The aim is to find the strain along [0001] under uniaxial stress at which the band gap of Zn2GeSnO6 (R3) reaches 1.47 eV, to within 0.01 eV. This is answered with PBEsol calculations in GPAW. Runs may be carried out at -1.5, 0, +1.5 and +3 %, and at no other settings.

The first run, at 0 %, gives 1.39 eV. That is too low, but which way to go is not yet known from one run. A trial at −1.5 % gives 1.47 eV. With this the target of 1.47 eV is met to within tolerance, and no further runs are needed.